A maximum gap near the Fermi level of 0.995 eV, to within 0.090 eV, is wanted from among 12 point defects in crystals that contain germanium. The maximum gap near the Fermi level is worked out in VASP with PBEsol, one crystal at a time.

Values of distance to the site's neighbours for the candidates come from earlier calculations and are given below.

```
candidate,crystal structure,defect,mean distance to neighbours (Å)
Si5Ge3,R3m,"Sb-doped, cell of 32 atoms",2.570
MnGeO3,R-3,"Au-doped, cell of 40 atoms",2.439
Zn4GeSnO8,F-43m,"Sb-doped, cell of 28 atoms",2.231
GeSnN2,Ima2,"In-doped, cell of 32 atoms",2.299
ZrHfGe2O8,P422,"Nb-doped, cell of 48 atoms",2.162
Si5Ge,P2/m,"Al-doped, cell of 24 atoms",2.433
SiGeSn2O8,Cmmm,"In-doped, cell of 24 atoms",2.109
Ge2SiN4,I-42d,"B-doped, cell of 28 atoms",1.604
Si2GeSnO8,Pm,12.5% F,2.194
GeSn3O8,Pmmm,"Ga-doped, cell of 24 atoms",2.019
SiGeN2O,P2_1,16.7% F,2.042
HfGe2SnO8,I-4,12.5% F,2.079
```

Among point defects in crystals that contain germanium, a larger distance to the site's neighbours has mostly gone with a smaller maximum gap near the Fermi level in earlier results. The search uses this as a guide, within point defects in crystals that contain germanium.

Sb-doped Zn4GeSnO8 is calculated first and gives 0.390 eV.

Too low. The next candidate should have a smaller distance to the site's neighbours, so SiGeN2O with 16.7% F (2.042 Å) is tried. It gives 1.841 eV.

Joining the last two points with a straight line gives a distance to the site's neighbours near 2.152 Å. Nb-doped ZrHfGe2O8, with 2.162 Å, is nearest among the rest and gives 2.717 eV.

Against the rule of thumb, Nb-doped ZrHfGe2O8 ends up further from the target. Clearly distance to the site's neighbours is not the only factor. The search goes on. Since the value is too high, Si2GeSnO8 with 12.5% F is chosen for its larger distance to the site's neighbours of 2.194 Å. Its result is 0.960 eV.

Having found the crystal that meets the target, the search stops after four runs.